This section describes a search for the strain along [100] under uniaxial stress that brings the minimum direct gap of YAlGa2N4 (Pm) to 1.720 eV, within a tolerance of 0.010 eV. All runs used PBEsol in SIESTA. The setting can take only the values -1.6, -0.8, 0, +0.8 and +1.6 %, and no other values were available for the calculations.

We started at +1.6 %, which gives 1.962 eV. Because the first run was made at an extreme setting and its value came out too high, the search can move in one direction only. With 0 %, the result is 1.852 eV. The linear estimate based on the last two runs is about -1.92 %. At -1.6 %, the nearest setting available, the result is 1.725 eV. That result lies within the tolerance, so the search stops after three runs.